**Electron affinity among films with (001) faces that contain oxygen**

Among 12 films with (001) faces that contain oxygen, a crystal with an electron affinity within 0.200 eV of 2.310 eV is sought. Each candidate is calculated in turn with PBEsol, using CP2K 2026.2. Structural relaxation was done separately, with r2SCAN, before these calculations.

Earlier calculations give the band gap for every candidate, as shown in the following table.

```
candidate      crystal structure    film  band gap (eV)
MgHf2O5(001)                Cmcm   5.2 Å          3.280
Hf2N2O(001)                 C2/c   7.2 Å          3.067
SrZrO3(001)                 Pnma   5.8 Å          3.379
HfMoN2O2(001)               C2/m  13.0 Å          1.230
BaCuO2(001)                 Cmcm   4.0 Å          0.545
ScNbO4(001)                 P2/c   5.1 Å          2.775
NbAlO4(001)                 C2/m  18.5 Å          3.172
YNbO4(001)                  P2/c   5.3 Å          4.059
NbNiO4(001)                 P2/c   9.9 Å          0.259
SiO2(001)                   C2/c  10.3 Å          1.933
AuO(001)                    C2/c   5.1 Å          0.204
BaO2(001)                 I4/mmm  10.1 Å          2.217
```

Earlier results for films with (001) faces that contain oxygen show that those with a larger band gap mostly have a smaller electron affinity. This trend guides the choice of candidates.

We start with AuO(001), which gives 5.993 eV. The result exceeds the target. The next candidate therefore has a larger band gap: MgHf2O5(001) (3.280 eV), which gives 2.202 eV. The crystal matches the target value 2.310 eV within the tolerance, which ends the search.